Calculations with PET-OMAD-S in UPET are used to search 12 crystals of space group Imm2 that contain germanium. The target is a mean nearest-neighbour distance of 2.5157 Å, with a tolerance of 0.0200 Å. One candidate is calculated at a time. Each candidate is listed with its mean atomic mass, which is known beforehand.

| candidate | mean atomic mass (u) |
|---|---|
| Ge9Sn | 77 |
| Sc2GeTe2S2 | 69 |
| Si4Ge5Sn | 59 |
| Si9Ge | 33 |
| Si4GeC | 33 |
| SrZrSi2Ge2 | 63 |
| La2AlPtGe2 | 108 |
| CaZrSi2Ge2 | 55 |
| SiGe5Sn4 | 87 |
| CsRbGeI5Br | 112 |
| Si8GeC | 31 |
| BaZrSi2Ge2 | 72 |

Earlier results suggest a rule that holds for crystals of space group Imm2 that contain germanium. Where the mean atomic mass is higher, the mean nearest-neighbour distance is mostly larger as well. We follow this rule in choosing candidates.

The first candidate is Si4GeC. Its mean nearest-neighbour distance comes out as 2.1752 Å.

This is too low. The next candidate should have a higher mean atomic mass. We take Ge9Sn, with a mean atomic mass of 77 u. It gives 2.4727 Å.

A linear estimate from the last two results points to a mean atomic mass near 83 u. The closest candidate left is SiGe5Sn4, with 87 u. Its value is 2.5576 Å.

The search ends here without a match. The results so far, together with the rule that guided the search, place the wanted crystal at a mean atomic mass between 77 u and 87 u. None of the untried candidates lies in that range. The closest result was that of SiGe5Sn4, at 2.5576 Å.